## The band gap of crystals that contain magnesium and the choice of a crystal

A band gap of 3.522 eV, within 0.100 eV, is sought among 11 crystals that contain magnesium, calculating the candidates one by one with PBE+D3(BJ) in Quantum ESPRESSO. The crystal structures had been relaxed beforehand with PBE.

Already known for each candidate is the mean atomic mass, listed as follows.

| candidate | structure | mean atomic mass (u) |
|---|---|---|
| MgZn2O3 | Cm | 33.84 |
| MgSiAs2 | R-3m | 50.56 |
| MgCdC2O6 | R-3 | 25.67 |
| MgZnTe2 | P3m1 | 86.22 |
| Rb2Mg2BiSb | P4mm | 91.71 |
| Mg3HgSe2S2 | Pmm2 | 61.95 |
| Mg2Cd2TeSe3 | Pmm2 | 79.74 |
| MgZnSi2O6 | R3 | 24.18 |
| Mg3Zn4CdO8 | Pm | 35.93 |
| LaMgGa | P-62m | 77.65 |
| MgZn3O4 | P3m1 | 35.56 |

Earlier results for crystals that contain magnesium show that those with a higher mean atomic mass mostly have a smaller band gap. The choice of candidate follows this rule.

1. The search starts with Mg3HgSe2S2, which gives 1.285 eV.
2. Since the result is too low, MgZnSi2O6 is taken next, with its lower mean atomic mass of 24.18 u. It gives 4.373 eV.
3. The last two results, joined by a straight line, point to a mean atomic mass of about 34.59 u. Of the remaining crystals, MgZn2O3, with 33.84 u, is closest and gives 1.439 eV.
4. A straight line through the last two results puts the target at a mean atomic mass of about 26.98 u. Of the crystals left, MgCdC2O6 comes nearest, at 25.67 u, and gives 3.511 eV.

This crystal is therefore the one sought, found after four runs.